This search looked among 11 crystals of space group I-42d for one with an effective electron mass of 0.54 mₑ, within 0.02 mₑ. Candidates were calculated one after another using r2SCAN in VASP. The table below lists the band gap of the candidates, taken from earlier calculations.

```
candidate,band gap (eV)
CdSiSb2,0.5
NaInO2,1.9
LiInTe2,1.9
GaAgSe2,0.8
CaSiAs2,1.2
SrSiAs2,1.2
NaBO2,7.1
MgSiAs2,1.5
KGaS2,3.2
ScAgS2,2.0
Si2BP,0.6
```

The choice of the next candidate was guided by earlier results for crystals of space group I-42d: in these, a larger band gap was mostly found together with a larger effective electron mass. GaAgSe2 was taken as the first candidate. Its effective electron mass was 0.10 mₑ. This was too low, so a crystal with a larger band gap came next: KGaS2, with a band gap of 3.2 eV. It gave 0.40 mₑ. Being too low, this pointed to a crystal with a larger band gap. The choice was NaBO2, with 7.1 eV, and it gave 0.55 mₑ. With this, the crystal matching 0.54 mₑ had been found, after three runs.